## Determination of the biaxial strain in the (0001) plane at which Ga7P5N2 (R3m) attains a target mean nearest-neighbour distance

It was to be determined at which biaxial strain in the (0001) plane the mean nearest-neighbour distance of Ga7P5N2 (R3m) comes to 2.216 Å within 0.001 Å. Calculations were performed with UPET at the PET-OMat-S level. Only the settings 0, +0.5, +1 and +1.5 % can be used for the runs.

Initially, 0 % was used, and 2.211 Å was obtained. A value that is too low has been obtained up to this point. Since stretching a crystal usually moves its atoms apart, the setting +1 % is selected next, and the result is 2.220 Å. The last two results, joined by a straight line, place the target at about +0.56 %. At +0.5 %, the nearest setting available, 2.216 Å was obtained. This lies within the tolerance, and the search is ended.